### Finding the strain along [010] under uniaxial stress that gives TiMo2 (Fmmm) a chosen transverse strain

We look for the strain along [010] under uniaxial stress that brings the transverse strain of TiMo2 (Fmmm) to -0.6 %, with a tolerance of 0.1 %, using PET-OMAD-S calculations in UPET. Calculations can only be run at the following settings: -2, -1, +1 and +2 %.

The first calculation is made at -2 % and gives 0.8 %. At this stage the value is too high. We know that a crystal that is stretched in one direction usually shrinks across it, so we move to -1 % and obtain 0.4 %. We are getting closer but have not yet reached the target. A run further on, at +2 %, gives -0.6 %. That is within the tolerance, so the search finishes after three runs.

The runs discussed so far are summarised below, in the order in which they were performed.

```
strain (%)  transverse strain (%)
-2                            0.8
-1                            0.4
2                            -0.6
```